### Targeting a given minimum direct gap within crystals that contain indium

The search covers 10 crystals that contain indium, with the aim of finding a minimum direct gap of 4.177 eV (tolerance 0.100 eV). Candidates were calculated one after another with PBE+D3(BJ) in Quantum ESPRESSO 7.5. Structural relaxation was carried out beforehand with PBEsol.

Known values of the mean atomic mass for the candidates are as follows.

```
candidate   structure  mean atomic mass (u)
GaInP2            R3m                    62
GaIn4P5          Imm2                    68
Al2InSb3         P3m1                    89
AlGa4In2P7       Imm2                    54
GaInO3            R3c                    47
InF3        ReO3 type                    43
Al2InP3          P3m1                    44
In2SbCl        Pmn2_1                    97
AlIn3N4           R3m                    53
GaIn3P4         P-43m                    67
```

Earlier results for crystals that contain indium show that those with a higher mean atomic mass mostly have a smaller minimum direct gap. This trend guided the choice of candidates.

1. First, AlIn3N4 was calculated. The result is 0.167 eV.
2. The value lies below the target. InF3 (ReO3 type), whose mean atomic mass is lower at 43 u, was calculated next and gives 4.493 eV.
3. A straight line through the last two results puts the target at a mean atomic mass of about 44 u. Of the remaining candidates, Al2InP3 (44 u) comes nearest and gives 1.907 eV.

The search was stopped after three runs. According to the results so far and the rule used to select candidates, the sought crystal should have a mean atomic mass in the range 43 u to 44 u. No untried candidate lies in this range, and the closest value obtained was 4.493 eV, for InF3 (ReO3 type).